Locating a target value of band gap among crystals that contain oxygen

This section describes a search among 11 crystals that contain oxygen for a band gap of 2.929 eV (tolerance 0.070 eV). Candidates were calculated sequentially with PBE+D3 in SIESTA. The crystal structures had previously been relaxed with PBE. The table below lists the candidates together with their mean atomic mass, which is known in advance.

| candidate | mean atomic mass (u) |
|---|---|
| CaLaAlO4 (I4mm) | 38.57 |
| AlGaO3 (C2/m) | 28.94 |
| Al2O3 (R-3c) | 20.39 |
| AlInO3 (R3c) | 37.96 |
| Sn2Bi2O7 (Fd-3m) | 69.76 |
| Si3SnO8 (Imm2) | 27.58 |
| LaAl2BiO6 (P4/nbm) | 49.78 |
| In2O3 (R-3c) | 55.53 |
| SnSiO4 (P-42_1m) | 35.13 |
| Ba6Na2BiSbO12 (R-3) | 63.30 |
| AlGaIn2O6 (Cm) | 42.23 |

Previous results for crystals that contain oxygen show a general tendency for the band gap to be smaller when the mean atomic mass is higher, and candidates were chosen with this in mind.

The calculation for Al2O3, the first candidate, gives 5.726 eV. The value lies above the target. The next candidate, In2O3, has a higher mean atomic mass of 55.53 u and yields 0.862 eV. A linear estimate from the two most recent results places the target near a mean atomic mass of 40.60 u. The nearest remaining candidate is AlGaIn2O6, with 42.23 u, which yields 1.375 eV. As the result falls short of the target, we turned to AlGaO3, whose mean atomic mass is lower (28.94 u). The calculated value is 2.922 eV. The calculation for AlGaO3 yields 2.922 eV, satisfying the target. This concluded the search after four runs.